We search 11 films with (001) faces for one with a work function of 4.165 eV to within 0.060 eV. Candidates are calculated one after another using PBEsol in GPAW.

The table below lists the mean nearest-neighbour distance of the candidates, as obtained in earlier calculations.

```
candidate,crystal structure,film,mean nearest-neighbour distance (Å)
Nb2W5(001),C2/m,5.2 Å,2.6230
Co(001),fcc,3.5 Å,2.3469
LiAlSi(001),P4/nmm,6.6 Å,2.6747
BaPtAs(001),P2_13,6.7 Å,2.6553
Ta3Pt2Si2Ge2(001),–,"13 Å, Pt at the surface",2.6144
InBi(001),P4/nmm,9.7 Å,3.0508
ZnCu2(001),Cmcm,3.7 Å,2.4925
NiGe(001),Pnma,8.6 Å,2.3338
Ta3Mo2B5(001),–,"8 Å, Mo at the surface",2.0460
Zr2Ag(001),I4/mmm,6.0 Å,2.9350
RuO2(001),Pa-3,4.8 Å,1.8663
```

In films with (001) faces, as earlier results show, those with a larger mean nearest-neighbour distance mostly have a smaller work function. The search is directed accordingly.

The first candidate is BaPtAs(001), with a work function of 3.390 eV. Since the result is too low, the next candidate should have a smaller mean nearest-neighbour distance. We choose NiGe(001), with 2.3338 Å, and obtain 4.556 eV. A linear estimate from the last two results places the target near a mean nearest-neighbour distance of 2.4416 Å. The closest remaining candidate is ZnCu2(001) (2.4925 Å), which yields 4.448 eV. With the result above the target, we continue with Nb2W5(001), whose mean nearest-neighbour distance is larger at 2.6230 Å. It gives 4.110 eV. No further crystals need to be examined, since this one meets the target within the tolerance.